Matching a wanted surface energy within films with (010) faces that contain fluorine

Which of these 9 films with (010) faces that contain fluorine has a surface energy of 0.36 J/m², within 0.01 J/m²? We calculate the surface energy one candidate at a time with PBE in GPAW. Earlier calculations provide the mean nearest-neighbour distance for every candidate, listed in the following table.

```
candidate      crystal structure    film  mean nearest-neighbour distance (Å)
Cs4NF(010)                  C2/m   6.8 Å                               2.6961
BaF2(010)                   Pnma   8.2 Å                               2.5848
PtF4(010)                   Fdd2   9.6 Å                               1.9020
CaF2(010)                   Pnma   5.5 Å                               2.2223
SrMgF4(010)               Cmc2_1   7.4 Å                               2.0628
Al4As3F3(010)                 Cm   4.0 Å                               2.0445
CoNiF4(010)                 Cmmm  10.0 Å                               2.0103
YF3(010)                    Pnma  10.4 Å                               2.2255
CaMgF4(010)                 Cmmm   3.6 Å                               2.0966
```

We can use what is known for films with (010) faces that contain fluorine. In earlier results, those with a larger mean nearest-neighbour distance mostly had a lower surface energy, so that is how we pick. The first candidate is SrMgF4(010), and its surface energy comes out as 0.34 J/m². The result falls short, so we pick Al4As3F3(010), whose mean nearest-neighbour distance is smaller at 2.0445 Å. We get 0.36 J/m². So this crystal is the one we were looking for.